Calculations with SevenNet-0 in SevenNet 0.13.0 were used to find, among 13 crystals of space group Imm2 that contain oxygen, one whose maximum zone-centre phonon frequency without LO shift is 518.44 cm⁻¹, within 10.00 cm⁻¹. One candidate was calculated at a time.

Earlier calculations have already provided the bulk modulus of every candidate. These values are listed here:

| candidate | bulk modulus (GPa) |
|---|---|
| ZrHfSiGeO8 | 219 |
| MgCo2O3 | 108 |
| HfSiGeSnO8 | 218 |
| Mg4Cd3O7 | 104 |
| ScTa2AlO8 | 197 |
| TiNbO4 | 92 |
| GaInCu2O4 | 138 |
| AlGaCu2O4 | 162 |
| Mg2Cu3O5 | 76 |
| Cd3Cu4O7 | 89 |
| Mg2Zn3O5 | 123 |
| NbAlO4 | 120 |
| ScTa2FeO8 | 186 |

Earlier results for crystals of space group Imm2 that contain oxygen show that those with a higher bulk modulus mostly have a higher maximum zone-centre phonon frequency without LO shift, and this was used to guide the choice of candidates.

For TiNbO4, the first candidate, the maximum zone-centre phonon frequency without LO shift came out as 602.35 cm⁻¹. The result exceeded the target, and Mg2Cu3O5, whose bulk modulus was 76 GPa, was chosen for its lower bulk modulus. It gave 512.31 cm⁻¹. The tolerance is met, so this is the crystal that was being looked for.